## Screening of crystals that contain germanium for a target Debye temperature

The question was which of 10 crystals that contain germanium would reach a Debye temperature of 135 K, to within 10 K. To answer it, the Debye temperature was calculated for one candidate after another with MACE-MPA-0, using MACE 0.3.16. The following table gives the mean nearest-neighbour distance of the candidates, which had been calculated earlier.

\begin{tabular}{lrr}
\hline
candidate & structure & mean nearest-neighbour distance (Å) \\
\hline
SiGe & P-6m2 & 2.399 \\
TaPt4Ge & P-6m2 & 2.622 \\
Ni6Ru2Si3Ge & P3m1 & 2.395 \\
Ge3Pb & Cm & 2.557 \\
Y2SiGeO7 & Cm & 1.797 \\
Si18GeSn & Cm & 2.377 \\
Si5GePb2 & Cm & 2.480 \\
Pd6SiGe2 & P-6 & 2.500 \\
Ba6SiGeO10 & I-42m & 2.165 \\
Ti3Co3SiGe2 & P-6 & 2.423 \\
\hline
\end{tabular}

Earlier results for crystals that contain germanium showed that those with a larger mean nearest-neighbour distance mostly had a lower Debye temperature, and this was used to guide the choice of candidates.

The first calculation was for SiGe, and the result was 418 K. This was too high, so a crystal with a larger mean nearest-neighbour distance was chosen next: Ge3Pb, whose mean nearest-neighbour distance was 2.557 Å. It gave 176 K. A straight line through the last two results put the target at a mean nearest-neighbour distance of about 2.584 Å. Of the remaining candidates, TaPt4Ge came closest, with 2.622 Å, and it gave 140 K. The result was within the tolerance, so this crystal was the one looked for.